# The maximum zone-centre phonon frequency without LO shift of crystals of three elements: locating a target value

We have 12 crystals of three elements. We look for one with a maximum zone-centre phonon frequency without LO shift of 386 cm⁻¹, within 20 cm⁻¹. Each candidate is calculated separately with AM05, using Quantum ESPRESSO 7.5. Earlier calculations give the mean nearest-neighbour distance of each candidate. They are listed below.

```
candidate	structure	mean nearest-neighbour distance (Å)
BaLiBi	P-6m2	3.11
KNbO3	P4mm	2.09
LuYO3	P3m1	2.22
Cu2PbS2	I4/mmm	2.51
ScNbO4	P-4m2	2.00
VFeP	half-Heusler	2.28
GaInSb2	P-4m2	2.71
ZrCoAs	half-Heusler	2.50
CsNbO3	P4mm	2.11
LaScO3	P3m1	2.18
YInAu2	Heusler	2.98
CaLiP	P-62m	2.74
```

What do earlier results tell us? For crystals of three elements, the maximum zone-centre phonon frequency without LO shift is mostly lower when the mean nearest-neighbour distance is larger. We pick candidates with this in mind.

The search begins with BaLiBi, which gives 330 cm⁻¹.

The result lies below the target. So we turn to YInAu2, which has a smaller mean nearest-neighbour distance of 2.98 Å. Its value is 152 cm⁻¹.

The value for YInAu2 went away from the target. The mean nearest-neighbour distance is clearly not the only factor. The search continues. We are too low. A crystal with a smaller mean nearest-neighbour distance should help. Cu2PbS2 has 2.51 Å and gives 291 cm⁻¹.

Draw a straight line through the last two points. It meets the target near a mean nearest-neighbour distance of 2.19 Å. The closest remaining candidate is LaScO3 (2.18 Å). The result is 577 cm⁻¹.

A straight line through the last two results puts the target at a mean nearest-neighbour distance of about 2.40 Å. Of the crystals left, ZrCoAs comes nearest, with 2.50 Å. It gives 259 cm⁻¹.

Fit a straight line to the last two results. The target then lies at a mean nearest-neighbour distance of roughly 2.37 Å. So we take VFeP, whose mean nearest-neighbour distance is 2.28 Å. It gives 379 cm⁻¹.

So this is the crystal we wanted. The search took six runs.